# ZrTiPd2Sn2 (P-4m2): finding the pressure that gives a chosen mean nearest-neighbour distance

We seek the pressure at which the mean nearest-neighbour distance of ZrTiPd2Sn2 (P-4m2) comes to 2.6926 Å, within 0.0020 Å. Each run is a calculation with PET-MAD-S 1.6 in UPET. The settings open to calculation are 0, 2, 4 and 6 GPa.

We begin at 0 GPa. The result is 2.7069 Å. The current value is too high. Since pressure usually brings the atoms closer together, the setting should move accordingly. The next run uses 4 GPa. Its value is 2.6783 Å. A straight line through the last two runs reaches the target at about 2.0 GPa. The nearest available setting is 2 GPa, and it gives 2.6921 Å. This meets the target of 2.6926 Å within the tolerance. The search stops after three runs.